I search 9 single layers for a work function of 5.867 eV, within 0.060 eV, calculating each candidate in turn with PBEsol in GPAW.

Earlier calculations provide the mean nearest-neighbour distance for all candidates, as follows.

| candidate | mean nearest-neighbour distance (Å) |
|---|---|
| Zr2PTe2 | 2.716 |
| Zr2VWSe8 | 2.554 |
| FeCuO4 | 1.841 |
| CrSbS4 | 2.395 |
| HfTe2 | 2.861 |
| ZrMo2S6 | 2.429 |
| NaF2 | 2.088 |
| CdWMoO6 | 1.890 |
| Zr2Sn2Se7S | 2.632 |

Earlier results for single layers show that those with a larger mean nearest-neighbour distance mostly have a smaller value of work function. I use this to choose the next candidate. First I calculate Zr2VWSe8 and get 5.107 eV. The result is below the target. Next is ZrMo2S6, with a smaller mean nearest-neighbour distance of 2.429 Å, which gives 5.870 eV. This is the crystal I was looking for, so the search ends here.